# Tuning the phonon-limited electron mobility at 300 K in the strained plane of GaAs (zinc blende) by biaxial strain in the (001) plane

Using Quantum ESPRESSO and PBEsol, a series of runs was performed on GaAs (zinc blende) to locate the biaxial strain in the (001) plane at which its phonon-limited electron mobility at 300 K in the strained plane equals 9955.1 cm²/(V s) within 200.0 cm²/(V s). Mobilities combine HSE06 bands (VASP) with GGA electron–phonon couplings (Quantum ESPRESSO). The available settings are limited to 0, +1.5, +3 and +4.5 %.

The search begins at 0 %, where the result is 9151.8 cm²/(V s). With the first run at the outermost setting and its value too low, only settings on the opposite side are left to consider. The next run, at +3 %, gives 10786.0 cm²/(V s). Fitting a straight line to the two most recent points suggests about +1.5 %. The closest setting that can be used is +1.5 %, where the result is 9832.3 cm²/(V s). This value meets the target within the tolerance, and the search is therefore complete.